Target: distance to the site's neighbours of Si5Ge7 (C2) equal to 2.4377 Å, tolerance 0.0020 Å. Variable: share of Si replaced by Ga. Method: PET-OMat-S. Program: UPET. Runs are available only at the following settings: 0, 6.67, 10 and 20 %.

First run: setting 0 %, result 2.4045 Å. First run: boundary setting, value too low. Consequently only one direction is open. The next run, with 10 %, returns 2.4426 Å.

Since the results at 0 % and 10 % bracket the target, 6.67 % is chosen next. Result: 2.4381 Å. The tolerance is met. No further runs are made. Interpolation between the runs gives exactly 2.4377 Å at about 6.59 %.